A crystal with a chosen transverse speed of sound among crystals of four elements

You wanted to know which of the 11 crystals of four elements has a transverse speed of sound of 1.420 km/s, within 0.100 km/s. Since the transverse speed of sound has to be calculated for one candidate at a time, I ran them one after another with PET-OMAD-S in UPET 0.3.1. Earlier calculations give the mean nearest-neighbour distance for every candidate, and I have collected these in the following table.

```
candidate     structure  mean nearest-neighbour distance (Å)
Sc6AlGa3N10        Amm2                               2.1451
HfTaNb2N4          P2/m                               2.1908
Ti2Nb3CN4          Immm                               2.1435
AlInCdSe4           I-4                               2.4711
Zr2AlRh4Bi         R-3m                               2.6287
Cs2Ag2Br3Cl3       Fmm2                               2.7083
BeCd4Te3Se2          Cm                               2.5512
Hf2Ti2C3N           R3m                               2.1981
Hf3VC2N2            R3m                               2.1894
AlGaIn4P6            Cm                               2.4596
Ba3In2Cl2O5      I4/mmm                               2.4350
```

In earlier results for crystals of four elements, the ones with a larger mean nearest-neighbour distance mostly have a lower transverse speed of sound, so I picked candidates with that in mind.

1. My first choice was BeCd4Te3Se2, and its transverse speed of sound turned out to be 1.718 km/s.
2. Being too high, the result pointed to a crystal with a larger mean nearest-neighbour distance. That was Zr2AlRh4Bi, at 2.6287 Å, with a result of 1.802 km/s.
3. The result for Zr2AlRh4Bi moved away from the target, against the rule of thumb, so the mean nearest-neighbour distance is clearly not all that counts. I carried on with the search from there. Since the result was above the target, I moved to Cs2Ag2Br3Cl3, with a larger mean nearest-neighbour distance of 2.7083 Å, and got 1.433 km/s.

That makes this crystal the one being looked for, and the search stops here.